Here I determine, with PBEsol calculations in Quantum ESPRESSO 7.5, the biaxial strain in the (111) plane at which SrTe (rock salt) has a phonon-limited electron mobility at 300 K of 60.6 cm²/(V s) within 0.5 cm²/(V s). The mobility also draws on other calculations: HSE06 bands from VASP, and GGA electron–phonon couplings from Quantum ESPRESSO. My calculations cover 0, +1.2, +2.4 and +3.6 % and nothing else.

Starting at 0 %, I get 70.9 cm²/(V s). At the extreme setting used first, the computed value is too high. The remaining settings lie on a single side, and +2.4 % is taken next. It gives 64.0 cm²/(V s). A straight line through the last two runs reaches the target at about +3.6 %. The nearest available setting is +3.6 %, which gives 60.6 cm²/(V s). This result is within the tolerance, which ends the search after three runs.